I want the biaxial strain in the (0001) plane at which Ti2AlCuO6 (R3) has a density of 4.87 g/cm³, to within 0.01 g/cm³. The runs are PBEsol calculations in VASP. I can only run the calculations at -2.25, -1.5, -0.75 and 0 %.

First run at 0 %: 4.82 g/cm³. Stretching a crystal usually lowers its density. With the current value too low, that points me to −1.5 %, and the run there gives 4.91 g/cm³. Taking the last two points as a straight line puts the target at roughly −0.83 %, so I go to −0.75 %, the nearest setting. It gives 4.87 g/cm³. That is within the tolerance, so I stop here after three runs.

All runs described above are listed below in the order I made them.

\begin{tabular}{lr}
\hline
strain (\%) & density (g/cm³) \\
\hline
0 & 4.82 \\
-1.5 & 4.91 \\
-0.75 & 4.87 \\
\hline
\end{tabular}